Search for a target mean nearest-neighbour distance among crystals that contain arsenic

Which of 14 crystals that contain arsenic has a mean nearest-neighbour distance of 2.4782 Å, within 0.0200 Å? To answer this, the mean nearest-neighbour distance is computed with PET-MAD-S 1.6, using UPET, for one candidate at a time.

The table lists each candidate together with its mean atomic mass, which is already known.

<table>
<tr><th>candidate</th><th>structure</th><th>mean atomic mass (u)</th></tr>
<tr><td>Ga3AsN2</td><td>Cmc2_1</td><td>52.02</td></tr>
<tr><td>RuAs4</td><td>P2_1/c</td><td>80.15</td></tr>
<tr><td>AlIn4As5</td><td>R3m</td><td>86.09</td></tr>
<tr><td>AlGa5As3P2N</td><td>Pm</td><td>56.36</td></tr>
<tr><td>Ca3Hg3As2P</td><td>P-6</td><td>100.31</td></tr>
<tr><td>Al3SbAsP</td><td>Imm2</td><td>51.43</td></tr>
<tr><td>CaLiGaAs2</td><td>P3m1</td><td>53.32</td></tr>
<tr><td>Ga4Sb2AsP</td><td>P3m1</td><td>78.54</td></tr>
<tr><td>Ta3NbAs4P4</td><td>Cm</td><td>88.28</td></tr>
<tr><td>Al2AsN</td><td>Pmn2_1</td><td>35.72</td></tr>
<tr><td>GaIn2AsN2</td><td>P3m1</td><td>67.05</td></tr>
<tr><td>B2SbAs</td><td>P-4m2</td><td>54.58</td></tr>
<tr><td>Ga7As6P</td><td>R3m</td><td>69.18</td></tr>
<tr><td>B8Sb3As2P3</td><td>P3m1</td><td>43.41</td></tr>
</table>

For crystals that contain arsenic, earlier results show a general trend: where the mean atomic mass is higher, the mean nearest-neighbour distance is mostly larger. This trend guides the choice. The first calculation is made for B8Sb3As2P3 and yields 2.0611 Å. Since the result is below the target, a crystal with a higher mean atomic mass is chosen next. This is Ga7As6P, whose mean atomic mass is 69.18 u, and its result is 2.4332 Å. The result lies below the target, so the search turns to Ga4Sb2AsP, whose mean atomic mass of 78.54 u is higher. Its calculated value is 2.4905 Å. This crystal meets the target of 2.4782 Å within the tolerance, and the search ends after three runs.